Here the question is which of 10 lead-doped crystals has a change in volume per atom of 3.0 %, within 0.1 %. To answer it, I calculate the change in volume per atom with MACE-MPA-0 in MACE, one crystal at a time. The table shows the distance to the site's neighbours of the candidates, taken from earlier calculations.

| candidate | crystal structure | defect | mean distance to neighbours (Å) |
|---|---|---|---|
| MnNiSb | half-Heusler | Pb-doped, cell of 24 atoms | 2.6277 |
| ScTaO4 | P2/c | Pb-doped, cell of 24 atoms | 2.3101 |
| AlGaInN3 | P3m1 | Pb-doped, cell of 36 atoms | 2.2851 |
| AlGaInSb2P | C222_1 | Pb-doped, cell of 24 atoms | 2.9002 |
| AlIn3P4 | P-42m | Pb-doped, −2.4% biaxial strain in the (001) plane, cell of 32 atoms | 2.6599 |
| Ta2VC3 | Immm | Pb-doped, cell of 30 atoms | 2.3211 |
| SiSn | P3m1 | Pb-doped, cell of 24 atoms | 2.8468 |
| HfTiN2 | Cmmm | Pb-doped, cell of 24 atoms | 2.3897 |
| NaFeO2 | C2/m | Pb-doped, cell of 32 atoms | 2.5155 |
| AlGa3Sb4 | R3m | Pb-doped, cell of 32 atoms | 2.9059 |

I choose the next candidate using a trend from earlier results: in lead-doped crystals, a larger distance to the site's neighbours mostly comes with a smaller change in volume per atom. I start with Pb-doped MnNiSb, whose change in volume per atom comes out as 1.1 %. Too low, so the next candidate should have a smaller distance to the site's neighbours. I pick Pb-doped AlGaInN3, with 2.2851 Å, which gives 3.5 %. Fitting a straight line through the two latest results, I estimate a distance to the site's neighbours of about 2.3565 Å. No remaining crystal is closer than Pb-doped HfTiN2, with 2.3897 Å, which gives 5.0 %. With Pb-doped HfTiN2 the value moved the wrong way, which shows that the distance to the site's neighbours is not the only thing that matters. The search goes on. Since the value is too high, I choose a crystal with a larger distance to the site's neighbours, namely Pb-doped NaFeO2 at 2.5155 Å. Its result is 2.9 %. With this crystal I have found the one with 3.0 %, after four runs in all.